We want to know at which biaxial strain in the (11-20) plane the band gap of CdTe (wurtzite) comes to 0.891 eV, give or take 0.020 eV. The calculations were done with r2SCAN in the unnamed code. I should say that runs are possible at 0, +1, +2 and +3 % and at nothing in between.

The first run, at 0 %, gave 1.211 eV. The first run was at one end of the available settings, and its result came out too high. That leaves only the settings on one side, so the next run used +2 %, which gives 1.007 eV. A linear estimate from the last two runs gives about +3.1 %. The next run was therefore at +3 %, the nearest available setting, with a result of 0.896 eV. That meets the target within the tolerance, so there was no need to go further. In all, the search used three runs.